**Finding a wanted Fermi velocity among crystals that contain gold**

The aim is to find, among 9 crystals that contain gold, a crystal whose Fermi velocity is 6.46 ×10⁵ m/s within 0.20 ×10⁵ m/s. We use BEEF-vdW in VASP and calculate one candidate at a time.

The table below lists the mean nearest-neighbour distance of each candidate, taken from earlier calculations.

| candidate | structure | mean nearest-neighbour distance (Å) |
|---|---|---|
| AuPd3 | I4/mmm | 2.8505 |
| AuPt3 | I4/mmm | 2.8568 |
| AuPt | CsCl type | 2.8206 |
| HfAu2 | I4/mmm | 2.9329 |
| NiAu | CsCl type | 2.6731 |
| Au3Pt | Cu3Au type | 2.9351 |
| YAu2 | I4/mmm | 3.0265 |
| NbAu2 | I4/mmm | 2.8749 |
| AuPd | CsCl type | 2.8194 |

Earlier work on crystals that contain gold shows that their Fermi velocities mostly grow with their mean nearest-neighbour distances, so the mean nearest-neighbour distance of a candidate is a fair guide to its Fermi velocity.

The search begins with NiAu. Its calculated Fermi velocity is 2.07 ×10⁵ m/s. This is too low, so we go to a crystal with a larger mean nearest-neighbour distance: HfAu2, whose mean nearest-neighbour distance is 2.9329 Å. It gives 2.91 ×10⁵ m/s. We need a higher value, so we choose YAu2 with its larger mean nearest-neighbour distance of 3.0265 Å. It gives 6.35 ×10⁵ m/s. That meets the target: YAu2, with 6.35 ×10⁵ m/s, found after three runs.